# Zn (hcp) and the pressure needed for a target lattice parameter c

We look for the pressure that brings the lattice parameter c of Zn (hcp) to 4.64 Å, within 0.02 Å, using PBEsol calculations in Quantum ESPRESSO. Only the settings 0, 4, 8 and 12 GPa are available for calculation.

Starting at 0 GPa, we get 4.94 Å. The current value is too high. It is known that pressure usually shortens the lattice parameters, so the search shifts to 8 GPa and finds 4.70 Å. The direction is right, the distance not yet. At 12 GPa, the value is 4.64 Å. That meets the target of 4.64 Å within the tolerance, so no further runs are needed.

Every run mentioned so far appears in the table below, listed in the order it took place.

```json
[
  {"pressure (GPa)": 0, "c (Å)": 4.94},
  {"pressure (GPa)": 8, "c (Å)": 4.70},
  {"pressure (GPa)": 12, "c (Å)": 4.64}
]
```